Searching crystals that contain selenium for a chosen minimum direct gap

Which of 12 crystals that contain selenium has a minimum direct gap of 0.37 eV, within 0.06 eV? We calculate the minimum direct gap for one candidate at a time with revTPSS in VASP. Before these calculations, each structure was relaxed with PBEsol.

The table gives the known mean atomic mass of each candidate.

```
candidate	structure	mean atomic mass (u)
Zr3HfSe8	P-4m2	90
Cd2SeS	P3m1	84
Zn2SeS	Cm	60
Pb4Te3Se	P4/mmm	161
Cd4Pb4SeS7	Cm	99
Mg3ZnSe4	P3m1	57
LaInTeSe	R3m	115
NaAsTeSe	P3m1	76
Ca4Te3Se	Pm-3m	78
ZnPb3Se4	P3m1	125
Zn2Pb3Se2S3	R3m	101
Cd2TeSe	P3m1	108
```

A guide for crystals that contain selenium: when the mean atomic mass is higher, the minimum direct gap is mostly smaller. Earlier results show this.

First comes Mg3ZnSe4, with a result of 2.20 eV.

Since the value is too high, the next candidate has a higher mean atomic mass. That is ZnPb3Se4, with 125 u. Its result is 1.34 eV.

That is too high. So we take a crystal with a higher mean atomic mass: Pb4Te3Se, at 161 u. It gives 0.33 eV.

The target was 0.37 eV, and this crystal meets it. We stop after three runs.